Which biaxial strain in the (0001) plane brings the volume per atom of InAlN2 (P3m1) to a set value?

Which biaxial strain in the (0001) plane gives InAlN2 (P3m1) a volume per atom of 13.50 Å³, to within 0.02 Å³? Runs with SevenNet-0 in SevenNet settle the question. You can run the calculation only at -1, -0.5, 0, +0.5 and +1 %.

The search begins at 0 %, which gives 13.30 Å³.

The current value is too low. From physics we know that stretching a crystal usually gives it more volume, so +0.5 % is the sensible next choice. It yields 13.40 Å³.

A straight line through the last two runs reaches the target at about +1.00 %. The nearest available setting is +1 %, which gives 13.49 Å³.

The value is within the tolerance, and the search ends after three runs.